The aim is to find the pressure at which Si7C (P3m1) has a mean nearest-neighbour distance of 2.156 Å, within 0.002 Å. Each run is a PET-OMat-S calculation in UPET. Runs can only be done at 0, 1.5, 3 and 6 GPa.

The first run, at 3 GPa, gives 2.172 Å. The current result is too high, and pressure usually brings the atoms closer together. The search therefore continues with 6 GPa, which gives 2.155 Å. That meets the target within the tolerance, so the search finishes with two runs.